Here we search 11 crystals that contain rhodium for one with a Young's modulus of 163 GPa, with a tolerance of 9 GPa. Each step is an r2SCAN calculation in VASP 6.6.1 for a single candidate.

From earlier calculations, we already know the mean nearest-neighbour distance of each candidate. They are listed here.

<table>
<tr><th>candidate</th><th>structure</th><th>mean nearest-neighbour distance (Å)</th></tr>
<tr><td>Al4RhRu3</td><td>Im-3m</td><td>2.58</td></tr>
<tr><td>RhSi</td><td>P2_13</td><td>2.48</td></tr>
<tr><td>TaRh</td><td>P4/mmm</td><td>2.79</td></tr>
<tr><td>RhPb</td><td>R-3m</td><td>2.80</td></tr>
<tr><td>AuRh3</td><td>Cu3Au type</td><td>2.75</td></tr>
<tr><td>Rh3Si2Se2</td><td>R-3m</td><td>2.44</td></tr>
<tr><td>RhPb</td><td>P6/mmm</td><td>2.79</td></tr>
<tr><td>ScRh</td><td>CsCl type</td><td>2.78</td></tr>
<tr><td>NbRh</td><td>P4/mmm</td><td>2.79</td></tr>
<tr><td>Au3Rh</td><td>Cu3Au type</td><td>2.86</td></tr>
<tr><td>VRh3</td><td>Cu3Au type</td><td>2.67</td></tr>
</table>

For crystals that contain rhodium, earlier results suggest that a larger mean nearest-neighbour distance usually goes with a lower Young's modulus. This helps us decide which candidate to try.

Starting with VRh3, we get a Young's modulus of 420 GPa. We are above the target, so we go to Au3Rh, whose mean nearest-neighbour distance of 2.86 Å is larger. This gives 65 GPa. If the mean nearest-neighbour distance and the result were linked by a straight line, the target would sit at about 2.81 Å. We choose RhPb (R-3m), whose mean nearest-neighbour distance of 2.80 Å is closest, and get 79 GPa. To bring the value up toward the target, we try AuRh3, with a smaller mean nearest-neighbour distance of 2.75 Å. The result is 233 GPa. From a linear estimate through the last two points, the target lay near a mean nearest-neighbour distance of 2.77 Å. The nearest candidate left was ScRh, with 2.78 Å. Its result was 155 GPa. This crystal matches the target closely enough, and the search is complete.